Finding the biaxial strain in the (100) plane that gives Mg2GeSnN4 (Pc) a chosen density

At which biaxial strain in the (100) plane does the density of Mg2GeSnN4 (Pc) reach 4.71 g/cm³, within 0.01 g/cm³? We answer this with PBE calculations in VASP. The calculations cover only the settings -0.75, 0, +0.75 and +1.5 %.

A first calculation at +0.75 % returns 4.62 g/cm³. So far the value is too low. Given that stretching a crystal usually lowers its density, the search turns to −0.75 %, where the calculation yields 4.71 g/cm³. Here the result reaches the target of 4.71 g/cm³ within the tolerance, and the search ends.